At which volume per atom does the pressure of Cd (fcc) reach -0.6 GPa, within 0.5 GPa? We answer this with LDA calculations in VASP 6.6.1. We can only run the calculation at 18.308, 19.159, 19.957, 20.297, 21.553 and 21.826 Å³. No other settings are available.

The first run, at 19.159 Å³, gives 4.0 GPa. So far the result is too high. Because a smaller volume means a higher pressure, the next setting is 20.297 Å³. It gives -0.5 GPa. The result lies within the tolerance of the target value. We stop.